### Matching a wanted band gap within crystals of space group P312

Which of 10 crystals of space group P312 has a band gap of 2.09 eV, within 0.20 eV? To find out, I calculated the band gap with PBEsol in Quantum ESPRESSO 7.5 for one candidate after another.

From earlier calculations I already have the formation energy of every candidate. They are listed here:

\begin{tabular}{lr}
\hline
candidate & formation energy (eV/atom) \\
\hline
LiZnAlF6 & -3.01 \\
PbSbAsO6 & -1.36 \\
CaLiAlF6 & -3.59 \\
Hf6CO & -0.97 \\
ScAlCu2O4 & -2.24 \\
Li2FeP2S6 & -0.62 \\
CdSnPbCl6 & -1.07 \\
V6CN2 & -0.96 \\
BaTaSbO6 & -2.47 \\
NbAl10W & -0.19 \\
\hline
\end{tabular}

The choice of candidates follows earlier results for crystals of space group P312: there, those whose formation energy is higher mostly have a band gap that is smaller.

First I calculated Hf6CO and got 0.00 eV. To bring the value up, I turned to a crystal with a lower formation energy. That was ScAlCu2O4, at −2.24 eV/atom, which gave 2.17 eV. That matches the target of 2.09 eV within the tolerance, which makes this crystal the one sought. The search took two runs.